The aim was to identify, among 11 crystals of space group Pm that contain palladium, a crystal whose density is 11.242 g/cm³ to within 0.100 g/cm³, with each candidate calculated in turn by EAM in LAMMPS 22 Jul 2025. The previously known mean atomic masses of the candidates are collected in the following table.

| candidate | mean atomic mass (u) |
|---|---|
| CoCuAu2Pd2 | 121.5 |
| Fe2Ni8PdPt | 73.6 |
| Co2Pd5Pt | 105.6 |
| AgPd | 107.1 |
| FeCoNi8PdPt | 73.8 |
| Co10NiPd5 | 73.8 |
| Co3Ni3Pd2 | 70.7 |
| FeCo2Ni3Pd2 | 70.3 |
| Fe3Pd5 | 87.5 |
| Fe3Co3Ni3PdPt2 | 84.7 |
| Fe9CoPdPt | 71.9 |

Since earlier results for crystals of space group Pm that contain palladium show that a higher mean atomic mass mostly goes with a higher density, the candidates are chosen with this in mind.

Calculated first, Fe9CoPdPt has a density of 10.139 g/cm³.

Since the result falls short of the target, we moved to a higher mean atomic mass and calculated Fe3Pd5 (87.5 u), obtaining 10.601 g/cm³.

On a linear estimate, the target should be met at a mean atomic mass near 109.1 u. AgPd, with a mean atomic mass of 107.1 u, is the nearest of the remaining crystals and gives 11.297 g/cm³.

With this result, the search has found the crystal it was looking for, after three runs.